Among 13 films that contain indium, one is to be found whose ionisation energy equals 5.072 eV within a tolerance of 0.060 eV. The candidates are calculated one after another, with PBEsol in GPAW. The band gap of each candidate is known from earlier calculations and is listed in the table below.

| candidate | crystal structure | film | band gap (eV) |
|---|---|---|---|
| In3Sb2As(010) | Imm2 | 6.8 Å | 0.22 |
| InBAsP(11-20) | P3m1 | 7.4 Å | 0.71 |
| AlInBAs3(100) | Imm2 | 3.8 Å | 0.56 |
| InAlN2(010) | Pna2_1 | 16.6 Å | 1.35 |
| AlIn5As6(010) | Cm | 12.7 Å | 0.74 |
| AlIn2Sb2P(010) | Imm2 | 4.4 Å | 0.59 |
| GaInS3(010) | Cc | 13.3 Å | 1.51 |
| AlInSbP(11-20) | R3m | 8.5 Å | 0.99 |
| Sc2GaInO6(10-10) | P-3m1 | 8.7 Å | 2.03 |
| AlGa2InS6(010) | Cm | 5.5 Å | 1.61 |
| Ga3In2As5(100) | C2 | 13.9 Å | 0.83 |
| In6AsP5(010) | Cm | 18.8 Å | 0.79 |
| InCuO2(11-20) | P6_3/mmc | 8.3 Å | 0.28 |

Among films that contain indium, a larger band gap has mostly been found to go with a higher ionisation energy. The choice of candidates is guided accordingly.

The search is begun with GaInS3(010), for which 5.978 eV is obtained.

The value lies above the target. A candidate with a smaller band gap is therefore needed, and AlIn2Sb2P(010), with 0.59 eV, is calculated, giving 4.593 eV.

A straight line through the last two results puts the target at a band gap of about 0.91 eV. Of the remaining candidates, AlInSbP(11-20) comes nearest (0.99 eV), and it gives 5.090 eV.

This crystal meets the target within the tolerance, and no further candidates are examined after three runs.